### Tuning the volume per atom of MgSe (rock salt) by share of Se replaced by S

Looking for the share of Se replaced by S that gives MgSe (rock salt) a volume per atom of 19.53 Å³ (within 0.10 Å³). Using PBEsol in VASP 6.6.1. We can compute at 0, 25, 50 and 100 % and at no other settings.

Started at 100 %. Result: 17.36 Å³. Too low at the first run, which sat at the edge of the settings. So we can only go one way. The next run uses 50 %. Result: 18.81 Å³.

A line through the last two points hits the target near 25 %. Closest option is 25 %. Got 19.51 Å³. The result is within the tolerance. The search is finished after three runs.